The question is at which biaxial strain in the (001) plane the density of LaS (rock salt) reaches 5.37 g/cm³, within 0.01 g/cm³. Calculations with r2SCAN in the unnamed plane-wave code answer it. Each run must use one of the settings 0, +1, +2 and +3 %.

At +1 % the result is 5.46 g/cm³. It is known that stretching a crystal usually lowers its density. The value reached so far is too high. The next run therefore uses +3 %. Its result is 5.28 g/cm³. A linear estimate from the last two runs puts the target near +2.0 %. The run is made at +2 %, the closest setting. The result is 5.37 g/cm³. The result matches the target of 5.37 g/cm³ within the tolerance. The search stops after three runs.